At which share of Ti replaced by Hf does the lattice parameter c of Ti2CN (P-3m1) reach 5.140 Å, within 0.003 Å? Calculations with PBE in Quantum ESPRESSO are used to answer this question. Calculations are available only at the following settings: 0, 5.56, 12.5 and 25 %.

Starting at 25 % gives a value of 5.208 Å. Since the first run already used an extreme setting and its result came out too high, there was no choice about the direction of the next step. That step was 5.56 %, with a result of 5.167 Å. The last step went the right way but not far enough, so the next run is at 0 %, further on. It gives 5.141 Å. This meets the target within the tolerance, and three runs were needed in all.